# Formation energy screening across crystals that contain gallium

This section searches 11 crystals that contain gallium for one with a formation energy of −1.2808 eV/atom to within 0.1000 eV/atom, calculating the formation energy of each candidate in turn with SevenNet-0 in SevenNet.

Values of the mean nearest-neighbour distance from earlier calculations are given for each candidate in the table below.

```json
[
  {"candidate": "Ga7As6P (R3m)", "mean nearest-neighbour distance (Å)": 2.4622},
  {"candidate": "GaInBi2 (P4/mmm)", "mean nearest-neighbour distance (Å)": 3.2723},
  {"candidate": "Sc2AlGa3In2O12 (R3)", "mean nearest-neighbour distance (Å)": 1.9740},
  {"candidate": "GaInCu2O4 (P-3m1)", "mean nearest-neighbour distance (Å)": 1.9231},
  {"candidate": "Ga6AsN5 (P31m)", "mean nearest-neighbour distance (Å)": 2.0213},
  {"candidate": "Sc2AlGaO6 (P-6m2)", "mean nearest-neighbour distance (Å)": 1.9541},
  {"candidate": "Al3Ga2As5 (R3m)", "mean nearest-neighbour distance (Å)": 2.4793},
  {"candidate": "GaInN2 (R-3m)", "mean nearest-neighbour distance (Å)": 2.2327},
  {"candidate": "ScGa2InS6 (R3)", "mean nearest-neighbour distance (Å)": 2.4635},
  {"candidate": "Ga2AsP (F-43m)", "mean nearest-neighbour distance (Å)": 2.4083},
  {"candidate": "ScAlGaInS6 (R3)", "mean nearest-neighbour distance (Å)": 2.4563}
]
```

In earlier results for crystals that contain gallium, mean nearest-neighbour distance and formation energy mostly rise together, with a larger mean nearest-neighbour distance corresponding to a higher formation energy. Candidates are chosen accordingly. ScAlGaInS6 is taken first. Result: −0.9498 eV/atom. The result is too high. Ga2AsP, with a smaller mean nearest-neighbour distance of 2.4083 Å, follows and gives −0.3875 eV/atom. The result for Ga2AsP moved away from the target, against the rule of thumb. The mean nearest-neighbour distance is therefore not all that counts. The search continues. Since the result exceeds the target, the search turns to Ga6AsN5, whose mean nearest-neighbour distance is smaller, at 2.0213 Å. Its result is −0.2240 eV/atom. For Ga6AsN5 the value departs from the target despite its mean nearest-neighbour distance. Factors other than mean nearest-neighbour distance play a role, and the search goes on. Since the result exceeds the target, the search turns to GaInCu2O4, whose mean nearest-neighbour distance is smaller, at 1.9231 Å. Its result is −1.2214 eV/atom. This is within the tolerance of the target, so this crystal is the one sought.